### Locating a given surface energy among films with (110) faces that contain copper

The question considered is which of 15 films with (110) faces that contain copper reaches a surface energy of 1.39 J/m², with a tolerance of 0.04 J/m². The surface energy is computed candidate by candidate, with EAM in LAMMPS. Values of mean nearest-neighbour distance from earlier calculations are available for all candidates and are shown here.

```
candidate	crystal structure	film	mean nearest-neighbour distance (Å)
CoCu3(110)	Pmmm	6.1 Å	2.5042
TiCu(110)	P4/nmm	8.8 Å	2.6039
Co2Cu(110)	I4/mmm	3.6 Å	2.4785
CuAg(110)	P4/nmm	7.9 Å	2.5719
CoCu2(110)	C2/m	7.1 Å	2.4668
CoNiCu2(110)	Pmmm	8.1 Å	2.4903
Al7Cu(110)	Pmmm	6.8 Å	2.7541
CoNi2Cu2(110)	I4/mmm	5.3 Å	2.4938
Fe2CoCu(110)	Pmmm	6.2 Å	2.4907
Ti2AlCu(110)	Pmmm	4.7 Å	2.7054
NiCu2(110)	C2/m	9.9 Å	2.4840
CoNiCu(110)	I4mm	5.3 Å	2.4869
Al2CuAg(110)	P4mm	4.0 Å	2.6712
NiCu5(110)	P4/mmm	3.6 Å	2.5273
NiCu2Ag(110)	P4mm	5.7 Å	2.5156
```

The search draws on a tendency seen in earlier results for films with (110) faces that contain copper, where those with a larger mean nearest-neighbour distance mostly have a lower surface energy.

The first candidate is CoCu2(110), with a surface energy of 1.98 J/m². As the result exceeds the target, the next candidate should have a larger mean nearest-neighbour distance. TiCu(110), with 2.6039 Å, yields 1.51 J/m². A linear estimate from the last two results places the target near a mean nearest-neighbour distance of 2.6389 Å. The closest remaining candidate is Al2CuAg(110), at 2.6712 Å, which yields 1.19 J/m². The search ended without a match. Taken together, the results so far and the search rule place the wanted crystal at a mean nearest-neighbour distance between 2.6039 Å and 2.6712 Å, but none of the untried candidates falls in that range. The closest result was that of TiCu(110), at 1.51 J/m².